One at a time, 10 crystals with the rock-salt structure are calculated with LDA in VASP until one gives an effective hole mass of 0.48 mₑ within 0.02 mₑ. As a starting point, the table below gives the minimum direct gap of each candidate from earlier calculations.

```
candidate  minimum direct gap (eV)
SrS                          2.603
MgS                          3.837
LiCl                         6.583
SrSe                         2.481
SrTe                         2.199
KH                           3.034
SrO                          3.123
AgCl                         3.145
CaO                          3.783
CaSe                         2.704
```

Earlier results for crystals with the rock-salt structure indicate that those with a larger minimum direct gap mostly have a larger effective hole mass, which is used to guide the search. We begin with SrO, obtaining 0.79 mₑ. Since the value is too high, SrTe is tried next, having a smaller minimum direct gap of 2.199 eV. It yields 0.31 mₑ. Linear estimation from the latest pair suggests a minimum direct gap near 2.526 eV, so SrSe (2.481 eV) is next, yielding 0.38 mₑ. From a straight line through the two latest points, the target lies near a minimum direct gap of 2.884 eV. We calculate KH, at 3.034 eV, and obtain 0.94 mₑ. Following a straight line through the last two results points to a minimum direct gap of roughly 2.580 eV. The nearest candidate, SrS with 2.603 eV, gives 0.47 mₑ. The result matches the target of 0.48 mₑ, so this crystal is the one sought.